Which of the crystals that contain cadmium reaches a chosen volume per atom

Which of 13 crystals that contain cadmium has a volume per atom of 34.396 Å³, within 0.500 Å³? We calculate the volume per atom with revPBE+D3(BJ) in CP2K, one candidate at a time. Each candidate comes with a known mean atomic mass, listed here.

| candidate | mean atomic mass (u) |
|---|---|
| KCdCO3F (P-6m2) | 32.93 |
| Cd3Hg2SeS4 (R3m) | 94.56 |
| CdHgTeSe (P3m1) | 129.89 |
| Cd2TeSe (P-4m2) | 107.85 |
| Cd5TeSe4 (I-4m2) | 100.55 |
| MgZnCd2Te4 (I-4) | 103.11 |
| Cd4SeS3 (P-43m) | 78.10 |
| HgCdTe2 (P-4m2) | 142.05 |
| Zn5CdSeS5 (P3m1) | 56.55 |
| Cd4Se3S (P-43m) | 89.83 |
| MgCdS2 (P4/mmm) | 50.21 |
| CdSe (wurtzite) | 95.69 |
| Cd4TeSe3 (P-43m) | 101.77 |

Earlier calculations on crystals that contain cadmium reveal a trend: the crystals with a higher mean atomic mass mostly show a larger volume per atom as well. The search follows this trend. For MgZnCd2Te4, our first candidate, the calculation yields 32.201 Å³. This result is too low, so we turn to a crystal with a higher mean atomic mass: CdHgTeSe, whose mean atomic mass is 129.89 u. It gives 31.505 Å³. Contrary to the rule of thumb, CdHgTeSe takes us further from the target. The mean atomic mass alone does not decide the outcome, and the search goes on. Since the result falls short of the target, the next candidate has a higher mean atomic mass. We take HgCdTe2 (142.05 u) and find 34.623 Å³. The crystal therefore satisfies the condition, and the search stops here.